The question here is at which pressure the volume per atom of AlS (P6_3/mmc) reaches 21.5 Å³, within 0.1 Å³. We answer it with optPBE-vdW calculations in VASP. The available settings for this search are 0, 1.5, 3 and 6 GPa, so the answer has to be taken from these alone.

At 0 GPa, the starting point, the result is 22.6 Å³. With the value too high, the choice of the next setting follows from the fact that pressure lowers the volume per atom. Accordingly, 1.5 GPa is tried next, and it yields 21.5 Å³. This is within the tolerance of the target, so the search ends here.